## Picking a crystal with a set Young's modulus from crystals that contain indium

Among 12 crystals that contain indium, which one reaches a Young's modulus of 63.88 GPa, within 8.00 GPa? Candidates are calculated one by one with SevenNet-l3i5 in SevenNet 0.13.0. From earlier calculations, the mean nearest-neighbour distance of each candidate is already known:

<table>
<tr><th>candidate</th><th>mean nearest-neighbour distance (Å)</th></tr>
<tr><td>GaInP2N4O2 (P1)</td><td>1.6826</td></tr>
<tr><td>In2Ni (I4/mcm)</td><td>2.7252</td></tr>
<tr><td>Y2Sc2InN5 (R3m)</td><td>2.3485</td></tr>
<tr><td>Sc2InN3 (I4/mmm)</td><td>2.2377</td></tr>
<tr><td>In3AgP2Te2 (P-4m2)</td><td>2.6824</td></tr>
<tr><td>In5BN6 (Cm)</td><td>1.9187</td></tr>
<tr><td>InAlN2 (P3m1)</td><td>1.9737</td></tr>
<tr><td>MgZnIn4O8 (F-43m)</td><td>2.1004</td></tr>
<tr><td>In3Te2S (P-3m1)</td><td>2.9938</td></tr>
<tr><td>InP (R-3m)</td><td>2.4208</td></tr>
<tr><td>Ga2In3As5 (Imm2)</td><td>2.5599</td></tr>
<tr><td>Hf2In2O7 (C2/m)</td><td>2.0044</td></tr>
</table>

Going by earlier results for crystals that contain indium, those with a larger mean nearest-neighbour distance mostly have a lower Young's modulus. This guides which one to try.

A first run on In3Te2S yields 42.56 GPa. To bring the value up, In2Ni is next, as its mean nearest-neighbour distance is smaller (2.7252 Å). The result is 62.46 GPa. It falls within the tolerance, so the crystal has been found.